Using PBE in VASP 6.6.1, we calculate the maximum zone-centre phonon frequency without LO shift of 9 crystals with the rock-salt structure that contain arsenic one by one until a value of 173.89 cm⁻¹, within 5.00 cm⁻¹, is found.

We begin from the bulk modulus of the candidates, taken from earlier calculations and given in the table that follows.

```
candidate  bulk modulus (GPa)
InAs                     61.6
LaAs                     65.6
YAs                      77.1
ScAs                     85.8
AsTe                     63.6
SnAs                     64.0
TiAs                    116.5
GaAs                     71.3
ZrAs                    118.8
```

Among crystals with the rock-salt structure that contain arsenic, a higher bulk modulus mostly goes with a higher maximum zone-centre phonon frequency without LO shift, as earlier results show. This tells us which candidates to try first. We begin with AsTe, whose maximum zone-centre phonon frequency without LO shift comes out at 133.31 cm⁻¹. The result lies below the target, and we therefore turn to a crystal with a higher bulk modulus: YAs, whose bulk modulus is 77.1 GPa. It gives 176.84 cm⁻¹. This crystal therefore meets the target of 173.89 cm⁻¹ within the tolerance, and the search ends after two runs.